**Finding a crystal with a target effective electron mass among crystals that contain lead**

The task is to find, among 13 crystals that contain lead, a crystal with an effective electron mass of 0.85 mₑ within 0.02 mₑ. We calculate one candidate after another with LDA, using Quantum ESPRESSO 7.5.

The following table shows the band gap of the candidates, which earlier calculations provide.

| candidate | band gap (eV) |
|---|---|
| RbNaPb2Cl6 (P4/mmm) | 1.432 |
| CdPbSe2 (R3m) | 0.831 |
| HfPbO3 (cubic perovskite) | 2.394 |
| Cd4PbSeS4 (I-4m2) | 0.946 |
| BaZr2PbO6 (Cm) | 3.432 |
| HfTi2Pb3O9 (Cmmm) | 2.041 |
| CdPb2S3 (P-3m1) | 0.496 |
| Pb2SeSO6 (Pm) | 3.010 |
| SiPbF6 (R-3) | 5.592 |
| BaPb3Se4 (Pm-3m) | 0.354 |
| Sr2HfPbO6 (Amm2) | 1.010 |
| BaZr2PbO6 (Cmmm) | 3.067 |
| CdPbTe2 (P3m1) | 0.541 |

For crystals that contain lead, earlier results link a larger band gap to a larger effective electron mass in most cases, and this guides the choice. The search opens with RbNaPb2Cl6, which gives 0.60 mₑ. With the result below the target, we turn to a larger band gap. The candidate BaZr2PbO6 (Cmmm) has a band gap of 3.067 eV and gives 0.58 mₑ. The result for BaZr2PbO6 (Cmmm) moves away from the target, against the rule of thumb, so the band gap is not all that counts. We continue the search. Since the last value is too low, the next candidate is SiPbF6, with a larger band gap of 5.592 eV. We obtain 0.86 mₑ. The result falls within the tolerance, so this is the crystal the search is after.